### Searching crystals that contain molybdenum for a target formation energy

This record asks which of 11 crystals that contain molybdenum has a formation energy of -0.948 eV/atom, to within 0.040 eV/atom. The formation energy is calculated for one candidate at a time with PET-MAD-S 1.6 in UPET 0.3.1.

The candidates and their previously known mean atomic mass are listed here.

| candidate | structure | mean atomic mass (u) |
|---|---|---|
| W7Mo | Pm-3 | 172.85 |
| NbV8MoSi6 | I-42m | 47.81 |
| WMoSiGe3 | Cm | 87.63 |
| VMoN2 | Imm2 | 43.73 |
| Ta2Mo2Si7Ge | P4mm | 68.59 |
| Zr3Mo3C2N4 | P3m1 | 53.46 |
| TaMoC2 | P4/mmm | 75.23 |
| La2TiMoN4 | P-6m2 | 59.71 |
| TaMoC2 | C2/m | 75.23 |
| MoPb2 | P6_222 | 170.12 |
| WMoAs2P2 | Cm | 81.93 |

Earlier results for crystals that contain molybdenum show that those with a higher mean atomic mass mostly have a higher formation energy, and this guided the choice of candidates.

First candidate: WMoSiGe3, -0.062 eV/atom. As the result exceeds the target, the next candidate has a lower mean atomic mass. VMoN2 (43.73 u) yields -0.955 eV/atom. As this is close enough to the target of -0.948 eV/atom, no further crystals were examined.